Among 8 crystals that contain manganese, a crystal is sought whose density of states near the Fermi level equals 0.324 states/eV per atom to within 0.010 states/eV per atom. Candidates are calculated one after the other with MS2 in GPAW. Prior to these calculations, all structures were relaxed with PBEsol. For all candidates, the mean atomic mass is available beforehand. The values are as follows.

| candidate | mean atomic mass (u) |
|---|---|
| Cs2MnTlH6 (Fm-3m) | 53 |
| Cs2MnTlCl6 (Fm-3m) | 74 |
| Cs2MnTlF6 (Fm-3m) | 64 |
| MnSi (P2_13) | 42 |
| MnMo (Cmmm) | 75 |
| MnGaPt2 (Heusler) | 129 |
| MnBi (NiAs type) | 132 |
| MnGaCo2 (Heusler) | 61 |

Within crystals that contain manganese, earlier results show a higher density of states near the Fermi level mostly accompanying a higher mean atomic mass, which guides the selection. The first candidate is Cs2MnTlF6, whose density of states near the Fermi level comes out as 0.343 states/eV per atom. As the value exceeds the target, the next candidate is chosen with a lower mean atomic mass. This is MnGaCo2 (61 u), which yields 0.432 states/eV per atom. The result for MnGaCo2 does not follow the rule of thumb, as it moved away from the target. The mean atomic mass is therefore not all that matters, and the search is continued. Since the value is too high, a candidate with a lower mean atomic mass follows, namely MnSi with 42 u. The calculation gives 0.326 states/eV per atom. The search is complete, since this crystal meets the target, 0.324 states/eV per atom.